We look for the biaxial strain in the (001) plane that brings the band gap of MgZn5O6 (Cm) to 2.775 eV, allowing a tolerance of 0.005 eV. The calculations use HSE06@PBE in GPAW. We take the structures as relaxed with PBE, a separate method from the one behind the tabulated values. Calculations are available only at -1.6, -0.8, 0, +0.8 and +1.6 %, so the answer has to be one of these settings.

A first calculation at −0.8 % yields 2.819 eV. The value is above the target. With only one point we cannot tell the direction, so we try 0 % as well, which gives 2.815 eV.

We are closer but not there yet. Going further, to +0.8 %, yields 2.778 eV. That is close enough to 2.775 eV, and the search stops after three runs.